Question: which of 9 crystals that contain antimony has an effective hole mass of 1.498 mₑ, within 0.050 mₑ? We calculate the effective hole mass one candidate at a time, using PBEsol in the unnamed code.

The minimum direct gap of every candidate is already known from earlier calculations. Here they are.

| candidate | structure | minimum direct gap (eV) |
|---|---|---|
| LiScRhSb | F-43m | 1.3 |
| LiYRhSb | F-43m | 1.2 |
| Ga6SbAsP4 | C222 | 0.7 |
| K2BiSbO4 | C2 | 1.7 |
| Cs2BiSbO4 | C2 | 2.3 |
| Na2BiSbO4 | C2 | 1.0 |
| LiLuRhSb | F-43m | 1.0 |
| Li9BiSb2 | Immm | 0.7 |
| Al6SbAsP4 | C222 | 1.1 |

We pick candidates using earlier results for crystals that contain antimony. In that group, minimum direct gaps and effective hole masses mostly rise together.

1. First up is Li9BiSb2, with an effective hole mass of 0.252 mₑ.
2. This is too low. So we pick a crystal with a larger minimum direct gap: LiScRhSb, at 1.3 eV. It gives 0.376 mₑ.
3. The result is below the target. The next candidate should have a larger minimum direct gap. We take K2BiSbO4, whose minimum direct gap is 1.7 eV, and get 1.467 mₑ.

This crystal matches the target within the tolerance. The search is done.